Tuning the minimum direct gap of Pb3TeSe2 (Immm) by strain along [010] under uniaxial stress

This search determines the strain along [010] under uniaxial stress that brings the minimum direct gap of Pb3TeSe2 (Immm) to 0.40 eV, within 0.01 eV. Calculations use LDA and are performed in GPAW 26.7.0 with local orbitals. Structures used in these calculations had been relaxed with PBE. Runs are available only at the following settings: -2.4, -1.6, -0.8 and 0 %.

The initial calculation at −2.4 % yields 0.28 eV. The first run used a setting at one end of the available range and gave a value below the target. Only settings on one side remain. The next run uses −1.6 % and gives 0.33 eV.

Assuming a linear dependence between the last two runs gives −0.48 %. The closest setting available, −0.8 %, yields 0.37 eV. A straight line through the last two runs reaches the target at about −0.20 %. The nearest available setting is 0 %, which gives 0.40 eV. This value lies within the tolerance around the target of 0.40 eV, so the search stops here.